## Finding a wanted volume per atom among crystals of space group Immm

Target: a volume per atom of 17.1 Å³, within 0.5 Å³, among 10 crystals of space group Immm. Candidates are computed in turn with PBE in VASP. The table gives the known mean atomic mass for every candidate.

\begin{tabular}{lr}
\hline
candidate & mean atomic mass (u) \\
\hline
Y6InCo2 & 85.1 \\
Sc2GaN3 & 33.6 \\
La3In2Co4Sn2 & 101.8 \\
YGa6Co4Ni2 & 66.2 \\
ZrGe2O6 & 36.9 \\
Pr3Co4Si4 & 70.1 \\
Dy3In5Co6 & 101.1 \\
Sc6AlN7 & 28.2 \\
Co3Cu2 & 60.8 \\
ZrTa2Mn3Si6 & 65.5 \\
\hline
\end{tabular}

Earlier results for crystals of space group Immm show that a higher mean atomic mass mostly goes with a larger volume per atom, which guides the choice.

Starting with ZrTa2Mn3Si6, the calculated volume per atom is 13.8 Å³. To go up, the next choice is Y6InCo2, whose mean atomic mass of 85.1 u is higher. It gives 25.4 Å³. Linear estimate: a mean atomic mass of about 71.1 u. Nearest remaining candidate Pr3Co4Si4 (70.1 u), result 17.3 Å³. With this result the search has found its crystal, after three runs.